Tuning the mean nearest-neighbour distance of Ga (R-3m) through the biaxial strain in the (0001) plane

The target for Ga (R-3m) is a mean nearest-neighbour distance of 2.496 Å, within 0.001 Å. The setting to find is the biaxial strain in the (0001) plane, and PET-MAD-S 1.6 calculations in UPET are used for it. The choice is limited to -2.25, -1.5, -0.75 and 0 %. Settings in between can't be run.

Run one is at −0.75 % and yields 2.515 Å.

So far the result is too high. We know that stretching a crystal usually moves its atoms apart. That points to −1.5 %, which gives 2.506 Å.

The linear estimate from the last two runs is about −2.33 %. The closest available setting is −2.25 %, and it gives 2.496 Å.

That matches 2.496 Å within the tolerance, so no more runs are needed.